The target is a density of 7.85 g/cm³ for Ca3Ag3Sb2P (P-6), with a tolerance of 0.10 g/cm³. The setting varied is the share of Ag replaced by Au. Each run uses PET-OMat-S in UPET 0.3.1. Calculations are available only at 0, 33.3, 66.7 and 100 %.

The search starts at 33.3 %. The result is 6.36 g/cm³.

The target is higher than this. To learn which way to go, a second run is made at 0 %. It yields 5.63 g/cm³.

The last step went the wrong way. The next run is at 100 %, on the other side. It gives 7.81 g/cm³.

This is within the tolerance. The search ends here.